# Finding the biaxial strain in the (001) plane that gives SrCl2 (fluorite) its target minimum direct gap

We want the biaxial strain in the (001) plane at which the minimum direct gap of SrCl2 (fluorite) comes to 5.241 eV, give or take 0.010 eV, and we are finding it with PBEsol in GPAW. The available settings are 0, +1, +2 and +3 %, and nothing in between can be run.

First up is the run at 0 %, which gives 5.348 eV. A value that is too high from the very end of the range narrows things down to one side. Our next run therefore used +2 %, and it returned 5.235 eV. We are now within the tolerance of the target, so no further runs are needed. In total the search took two runs. If we interpolate between the runs, a value of exactly 5.241 eV corresponds to about +1.89 %.